The aim is to find, among 9 films with (001) faces that contain oxygen, a crystal whose electron affinity comes to 5.147 eV within 0.100 eV. The electron affinity of one candidate at a time is calculated with r2SCAN in VASP. The crystal structures used here had already been relaxed with PBE before these calculations were run. The following table lists the candidates together with their band gap, which earlier calculations had already provided.

```
candidate,crystal structure,film,band gap (eV)
MgHf2O5(001),Cmcm,10.5 Å,4.151
HfO2(001),I4_1/amd,5.3 Å,4.309
ScNbO4(001),I4_1/a,5.3 Å,4.122
SiGeO4(001),P2/c,7.0 Å,3.334
TiO2(001),–,"7 Å, O at the surface",1.869
Ge5Se2O8(001),–,"9 Å, Se at the surface",1.562
Al4GeO8(001),C2/m,7.6 Å,2.243
Si5S2O8(001),–,"9 Å, S at the surface",3.329
VO2(001),P4_2/mnm,4.3 Å,0.224
```

The choice of candidates followed a trend seen in earlier results for films with (001) faces that contain oxygen, where a larger band gap mostly comes with a smaller electron affinity.

Calculating TiO2(001) first yields an electron affinity of 4.644 eV.

Being below the target, this calls for a smaller band gap. The next candidate is therefore Ge5Se2O8(001), whose band gap of 1.562 eV leads to 5.066 eV.

With this the search ended, since this crystal meets the target of 5.147 eV, after two runs in total.